One candidate at a time, PBEsol calculations in VASP are used to find which of 9 crystals of space group P3m1 reaches an estimated Vickers hardness of 6.3 GPa, to within 0.2 GPa. The table below lists the bulk modulus for each candidate, as obtained in earlier calculations.

\begin{tabular}{lr}
\hline
candidate & bulk modulus (GPa) \\
\hline
Ga2PN & 111.4 \\
GaIn5P6 & 68.5 \\
In2PN & 86.2 \\
AlIn5Sb3As3 & 49.6 \\
Al4AsP3 & 83.0 \\
Ga3InAsP3 & 74.7 \\
AlGa3P2N2 & 115.0 \\
Al2PN & 117.0 \\
B2PN & 221.4 \\
\hline
\end{tabular}

In earlier results for crystals of space group P3m1, the estimated Vickers hardness is mostly higher where the bulk modulus is higher. This was taken as a guide for the search among crystals of space group P3m1.

The first candidate is B2PN. Its estimated Vickers hardness comes out as 28.8 GPa.

The value exceeds the target. A lower bulk modulus is chosen, that of Ga3InAsP3 (74.7 GPa), giving 6.5 GPa.

This result meets the target of 6.3 GPa, so the crystal sought has been found, after two runs.